For NbN (WC type), we look for the thickness of a film with (11-20) faces that brings the density of states near the Fermi level to 0.423 states/eV per atom, allowing a tolerance of 0.020 states/eV per atom. Each run is an r2SCAN calculation in the unnamed plane-wave code. We are restricted here to a fixed set of settings, namely 4.4, 7.4, 10.4 and 13.3 Å.

The first run, at 13.3 Å, gives 0.365 states/eV per atom. Since the first run sat at an extreme setting and gave too low a value, only one direction is left to search. The next run used 10.4 Å. It gave 0.432 states/eV per atom. This is within the tolerance, so the search ends here.